The task is to find, among 12 point defects in crystals that contain hafnium, one with a defect formation energy of 10.93 eV within 0.70 eV. Candidates are calculated one by one with r2SCAN in the unnamed plane-wave code. Earlier calculations give the maximum shift of a host atom of each candidate:

<table>
<tr><th>candidate</th><th>crystal structure</th><th>defect</th><th>max. shift of a host atom (Å)</th></tr>
<tr><td>Hf3CN2</td><td>I4/mmm</td><td>N-on-C antisite, cell of 30 atoms</td><td>0.022</td></tr>
<tr><td>ScHfTaO6</td><td>P4_2nm</td><td>Hf vacancy, cell of 35 atoms</td><td>0.718</td></tr>
<tr><td>Hf6O</td><td>P-31c</td><td>O vacancy, cell of 41 atoms</td><td>0.013</td></tr>
<tr><td>ZrHfTi4N6</td><td>C2/m</td><td>N vacancy (next to 6 Ti), cell of 23 atoms</td><td>0.081</td></tr>
<tr><td>Zr2HfTi2N5</td><td>C2/m</td><td>Hf-on-Zr antisite, cell of 30 atoms</td><td>0.039</td></tr>
<tr><td>HfAl2</td><td>P6_3/mmc</td><td>B interstitial, cell of 37 atoms</td><td>0.560</td></tr>
<tr><td>YZrHf2</td><td>Pmm2</td><td>Hf-on-Zr antisite, cell of 32 atoms</td><td>0.017</td></tr>
<tr><td>HfTaC2</td><td>R-3m</td><td>H interstitial, cell of 29 atoms</td><td>0.088</td></tr>
<tr><td>ZrHfAl4C5</td><td>R3m</td><td>Al vacancy (site 1 of 4), cell of 32 atoms</td><td>0.137</td></tr>
<tr><td>CaHfNi2C2</td><td>P-4m2</td><td>Ca vacancy, cell of 23 atoms</td><td>0.096</td></tr>
<tr><td>Hf2SiSnO8</td><td>I-4m2</td><td>Hf vacancy (4-fold site), cell of 23 atoms</td><td>0.202</td></tr>
<tr><td>BaSrHf2O6</td><td>Cmmm</td><td>Hf vacancy, cell of 29 atoms</td><td>0.495</td></tr>
</table>

Earlier results for point defects in crystals that contain hafnium show that those with a larger maximum shift of a host atom mostly have a higher defect formation energy. This guides the choice among the candidates.

1. First comes the Ca vacancy in CaHfNi2C2. Its defect formation energy is 4.06 eV.
2. The result is too low. A crystal with a larger maximum shift of a host atom follows, the Hf vacancy in Hf2SiSnO8 at 0.202 Å, and gives 18.51 eV.
3. Drawing a straight line through the last two results gives a maximum shift of a host atom of about 0.146 Å. The Al vacancy in ZrHfAl4C5, with 0.137 Å, lies nearest and yields 6.70 eV.

The search ends without a match. From the results so far and the rule that guided the search, the wanted crystal should have a maximum shift of a host atom between 0.137 Å and 0.202 Å, yet no untried candidate falls in that range. The closest result was 6.70 eV, for the Al vacancy in ZrHfAl4C5.